For 8 crystals that contain lanthanum, the question is which one has an effective electron mass of 1.296 mₑ, give or take 0.030 mₑ. The effective electron mass of each candidate is calculated in turn with revPBE in SIESTA. The table below lists the minimum direct gap of each candidate, taken from earlier calculations.

| candidate | structure | minimum direct gap (eV) |
|---|---|---|
| La2YScO6 | Amm2 | 3.59 |
| LaTi2TaO8 | I-4m2 | 2.57 |
| LaTaGe2O8 | I-4m2 | 2.80 |
| La2YAlO6 | Amm2 | 3.03 |
| LaCuAsCl | R3m | 2.02 |
| LaYAl2O6 | R32 | 4.51 |
| LaCuPCl | R3m | 2.10 |
| LaCuSbCl | R3m | 1.61 |

For crystals that contain lanthanum, earlier results suggest that the effective electron mass is mostly smaller where the minimum direct gap is larger. Candidates are chosen with this in mind. For La2YAlO6, the first candidate, the result is 0.667 mₑ. Too low. The search turns to LaCuSbCl, whose minimum direct gap of 1.61 eV is smaller, and finds 1.699 mₑ. A straight line through the last two results puts the target at a minimum direct gap of about 2.16 eV. Of the remaining candidates, LaCuPCl comes nearest (2.10 eV), and it gives 1.066 mₑ. By a linear estimate from the last two results, the target corresponds to a minimum direct gap of about 1.92 eV. Among those left, LaCuAsCl is nearest with 2.02 eV. It gives 1.317 mₑ. That makes it the crystal sought, and the search stops after four runs.